### Band gap as a criterion for choosing among crystals that contain sulfur

Among 16 crystals that contain sulfur, one is sought whose band gap equals 2.702 eV to within 0.100 eV. Candidates are calculated in turn with PBE+D3(BJ), using Quantum ESPRESSO. Structural relaxation preceded these calculations and was carried out with PBEsol. The candidates, together with their known mean atomic mass, are as follows:

| candidate | structure | mean atomic mass (u) |
|---|---|---|
| InAgTeS | R3m | 95.6 |
| Mg3Se2S | Imm2 | 43.8 |
| Cd2Hg8TeSeS8 | Pm | 114.6 |
| Cd4TeSeS2 | Cm | 90.0 |
| SrC2S2N2 | C2/c | 29.1 |
| Cd3Se2S | Imm2 | 87.9 |
| NaBiSeS | R3m | 85.8 |
| LiBTeS | Pmm2 | 44.4 |
| Zn3CdSeS3 | P3m1 | 60.5 |
| Zn2Cd4Se3S3 | P3m1 | 76.1 |
| Mg8Cd2TeSeS8 | Pm | 44.1 |
| Zn3Se2S | Imm2 | 64.4 |
| MgZn2CdS4 | Pm | 49.5 |
| BaS | rock salt | 84.7 |
| Sb2TeS2 | I4/mmm | 87.0 |
| SrCaPb2S6 | I-42m | 73.4 |

Within crystals that contain sulfur, earlier calculations show that a smaller band gap mostly accompanies a higher mean atomic mass. Candidates are chosen with this in mind.

The first candidate is BaS, for which the band gap comes out as 2.127 eV. A lower mean atomic mass is called for, as the last value was too low. For SrCaPb2S6, with a mean atomic mass of 73.4 u, the calculation gives 0.000 eV. Against the expected tendency, SrCaPb2S6 lies further from the target. Evidently the mean atomic mass does not determine the result alone. The search proceeds. A lower mean atomic mass is called for, as the last value was too low. For Mg3Se2S, with a mean atomic mass of 43.8 u, the calculation gives 2.755 eV. This crystal therefore meets the requirement, and the search ends.